We look for a crystal with a minimum direct gap of 0.6 eV, allowing 0.1 eV, among 11 crystals of space group R3m. One candidate at a time is calculated with LDA in GPAW. All structures were first relaxed with PBEsol. Only then were the listed properties calculated, with a different method. For all candidates the mean atomic mass is known beforehand. The table below gives it.

| candidate | mean atomic mass (u) |
|---|---|
| CsS3Cl | 52.91 |
| KClO3 | 24.51 |
| RbLiIBr | 74.80 |
| CdPbSeS | 107.66 |
| Tl3BiSe3 | 151.29 |
| Cu3TeS3Cl | 56.23 |
| ZnBeS2 | 34.63 |
| BaSrTi2O6 | 41.67 |
| Ti3GeO8 | 28.69 |
| GeS | 52.34 |
| ZnSiN2 | 30.37 |

Within crystals of space group R3m, the minimum direct gap has mostly been smaller where the mean atomic mass is higher, according to earlier results. This rule, limited to crystals of space group R3m, steers the choice of candidates. The first calculation, for RbLiIBr, gives a minimum direct gap of 3.1 eV. Since the result lies above the target, we turn to a crystal with a higher mean atomic mass. This is Tl3BiSe3, at 151.29 u, and it gives 0.6 eV. The search ends with this crystal, after two runs.